The aim here is a width of the top valence band of 0.74 eV for CdGa2Se4 (I-4), accurate to 0.01 eV, and the setting to vary is the isotropic strain. All runs use PBEsol in the unnamed code. We should keep in mind that runs can only be made at the following settings: 0, +0.75, +1.5, +2.25 and +3 %.

Starting at +2.25 %, we find 0.67 eV. We are too low, but one run does not show which direction raises the value. A second run at +3 % gives 0.60 eV. Treating the last two runs as lying on a straight line, the target falls at about +1.50 %. At +1.5 %, the nearest available setting, we find 0.74 eV. That meets the tolerance, and we can stop after three runs.

The following table gathers the runs from the preceding steps, kept in their original order.

```
strain (%)  top valence band width (eV)
2.25                               0.67
3                                  0.60
1.5                                0.74
```